This search looked for a crystal among 13 crystals that contain cadmium whose band gap was 1.81 eV to within 0.07 eV. Each candidate was calculated separately with PW91 in SIESTA. Earlier calculations had already given formation energy for every candidate. These values are listed below.

<table>
<tr><th>candidate</th><th>structure</th><th>formation energy (eV/atom)</th></tr>
<tr><td>CdSn3O4</td><td>Cm</td><td>-1.06</td></tr>
<tr><td>MgCd2S3</td><td>P3m1</td><td>-1.03</td></tr>
<tr><td>MgGa3InCdO8</td><td>R3m</td><td>-1.93</td></tr>
<tr><td>CdCu4S5</td><td>R3m</td><td>-0.27</td></tr>
<tr><td>Sr2Cd5Pd5</td><td>P-6m2</td><td>-0.50</td></tr>
<tr><td>Mg3CdO4</td><td>Cm</td><td>-2.27</td></tr>
<tr><td>Mg3CdO4</td><td>P3m1</td><td>-2.37</td></tr>
<tr><td>Mg2Zn2CdO5</td><td>R3m</td><td>-1.86</td></tr>
<tr><td>Cd4PTe2Br</td><td>Pmm2</td><td>-0.39</td></tr>
<tr><td>CdCo3O4</td><td>P3m1</td><td>-0.81</td></tr>
<tr><td>Cd2SeS</td><td>R-3m</td><td>-0.56</td></tr>
<tr><td>CdZnS2</td><td>P-3m1</td><td>-0.57</td></tr>
<tr><td>V2Cd2O7</td><td>C2/m</td><td>-2.15</td></tr>
</table>

In earlier results for crystals that contain cadmium, a smaller band gap was mostly found where the formation energy was higher. This trend guided the search.

Sr2Cd5Pd5 was calculated first and gave 0.00 eV. Since the last result fell short of the target, Mg3CdO4 (Cm) was tried next, as its formation energy of -2.27 eV/atom was lower. It gave 1.78 eV. Its result lay close enough to the target of 1.81 eV, so this was the crystal that was looked for.